We want to find, among 12 crystals of four elements, one whose mean nearest-neighbour distance is 1.998 Å to within 0.040 Å. Each candidate is calculated in turn with PBEsol in VASP 6.6.1.

For each candidate, the mean atomic mass is known in advance, as listed here.

| candidate | mean atomic mass (u) |
|---|---|
| CsKMgS2 (P-4m2) | 52.09 |
| K2ZnC2O6 (R-3m) | 23.96 |
| LiInSi2O6 (C2/c) | 27.39 |
| ZnGa6SiN8 (Pm) | 38.99 |
| Al3GaInAs5 (Cm) | 64.01 |
| Be2Cd4Te3Se3 (P3m1) | 90.61 |
| Mg2CuAuF6 (Fm-3m) | 42.31 |
| RbLiBi2O6 (R3) | 60.64 |
| Li2NbVO6 (Fm-3m) | 25.37 |
| CoCu2Pd3Sn6 (P-3m1) | 101.46 |
| Al4AsPN2 (P-42m) | 30.23 |
| Ca3MnReO7 (I4mm) | 39.45 |

Earlier results for crystals of four elements show that those with a higher mean atomic mass mostly have a larger mean nearest-neighbour distance. This guides the choice of the next candidate.

We begin with Al4AsPN2, which gives 2.070 Å.

Since the result is too high, we move to Li2NbVO6, whose mean atomic mass of 25.37 u is lower. Its result is 2.028 Å.

This is the crystal that was sought, so the search ends here.